We search for the pressure that sets the lattice parameter c of HfNb3N4 (R-3m) to 30.4831 Å within 0.0100 Å. Each run uses PBEsol in Quantum ESPRESSO 7.5. Calculations are available only at 0, 2, 4, 6 and 8 GPa.

Our first run uses 0 GPa and returns 30.5651 Å. The result to date is too high. The next step follows from the fact that pressure usually shortens the lattice parameters. Setting 2 GPa gives 30.4894 Å. It matches 30.4831 Å within the tolerance. The search ends after two runs.